We look among 10 crystals that contain gallium for a Young's modulus of 106.1 GPa, within 3.0 GPa. The Young's modulus is computed for a single candidate at a time, using MACE-MPA-0 in MACE. For each candidate, the mean nearest-neighbour distance comes from earlier calculations. They are listed here.

```
candidate	structure	mean nearest-neighbour distance (Å)
GaInP2	P-4m2	2.47
ScGaInAs3	I4mm	2.67
GaIn3As3P	Amm2	2.54
Ga2SiSe	I-42d	2.44
Ga5In3SbAsP6	Cm	2.46
GaCuW2O8	P2	1.92
GaIn3S6	R3	2.51
AlGaO3	R3c	1.90
Ga3In5Ni4	P-43m	2.61
Al2GaInP2N2	Pm	2.09
```

For crystals that contain gallium, earlier results point one way. When the mean nearest-neighbour distance is larger, the Young's modulus is mostly lower. That helps decide which candidate to try.

GaCuW2O8 comes first. It gives 128.1 GPa. To bring the value down, we need a larger mean nearest-neighbour distance. Al2GaInP2N2 has 2.09 Å and gives 104.0 GPa. That matches the target of 106.1 GPa. The search ends here, after two runs.